Which of 12 point defects in crystals that contain nitrogen has a maximum gap near the Fermi level of 1.52 eV within 0.10 eV? To answer this, candidates were calculated one after another using r2SCAN as implemented in the unnamed plane-wave code.

Each candidate's distance to the site's neighbours is already known from earlier calculations, and the values are tabulated as follows.

| candidate | crystal structure | defect | mean distance to neighbours (Å) |
|---|---|---|---|
| ScAlN2 | C2/m | S-doped, cell of 48 atoms | 2.36 |
| YScInN3 | P3m1 | Ba-doped, cell of 36 atoms | 2.59 |
| ScAl2GaN4 | Pm | Cd-doped, cell of 32 atoms | 2.18 |
| AlBN2 | Pmc2_1 | Si-doped, cell of 64 atoms | 1.80 |
| Y3Sc2InN6 | P3m1 | Sr-doped, cell of 36 atoms | 2.53 |
| Sc2InN3 | Immm | Ge-doped, cell of 30 atoms | 2.53 |
| Hf3N4 | I-43d | Sb-doped, cell of 28 atoms | 2.39 |
| Si2N2O | Cmc2_1 | In-doped, cell of 40 atoms | 2.04 |
| InAlN2 | I-42d | Zr-doped, cell of 32 atoms | 2.09 |
| Y3In2N5 | R-3m | Cd-doped, cell of 30 atoms | 2.46 |
| Sc4In3N7 | C2/m | C-doped, cell of 28 atoms | 2.29 |
| Ga3InN4 | P6_3mc | Al-doped, cell of 32 atoms | 1.91 |

The choice of the next candidate draws on earlier results for point defects in crystals that contain nitrogen, in which a larger distance to the site's neighbours was mostly accompanied by a smaller maximum gap near the Fermi level.

The first calculation, for Sb-doped Hf3N4, yields a maximum gap near the Fermi level of 0.43 eV. Since the result is too low, a candidate with a smaller distance to the site's neighbours was selected, namely Cd-doped ScAl2GaN4 (2.18 Å), which gives 3.18 eV. A linear estimate from the two most recent results places the target near a distance to the site's neighbours of 2.31 Å. The nearest remaining candidate is C-doped Sc4In3N7, with 2.29 Å, which yields 1.55 eV. This crystal is therefore the one sought, and the search ends here.